Tuning the minimum direct gap of AlN (P6_3/mmc) by thickness of a film with (0001) faces

The task is to find the thickness of a film with (0001) faces at which AlN (P6_3/mmc) has a minimum direct gap of 3.49 eV, to within 0.02 eV. The calculations use PBE in FLEUR. Only the settings 6.3, 8.4, 10.5 and 12.6 Å are available for runs.

At 12.6 Å, the first calculation yields 3.38 eV.

The first result, taken at an end of the range, was too low. This leaves only one direction open. Running with 10.5 Å gives 3.50 eV. The result lies within the tolerance, and the target of 3.49 eV is met after two runs.